# Sr2Pb2SO3 (Fmm2): the biaxial strain in the (001) plane that gives a chosen band gap

For Sr2Pb2SO3 (Fmm2), the biaxial strain in the (001) plane is sought at which the band gap equals 0.949 eV to within 0.020 eV. The runs use r2SCAN+rVV10 in VASP. The geometries come from an earlier relaxation with rev-vdW-DF2. Calculations can be done at -1.6, -0.8, 0, +0.8 and +1.6 % and at no other setting.

The search begins at 0 %, with a result of 0.839 eV.

Too low as it stands, the result leaves the direction open, so a second run is made at -0.8 %, giving 0.962 eV.

This agrees with 0.949 eV to within the tolerance, and the search is complete.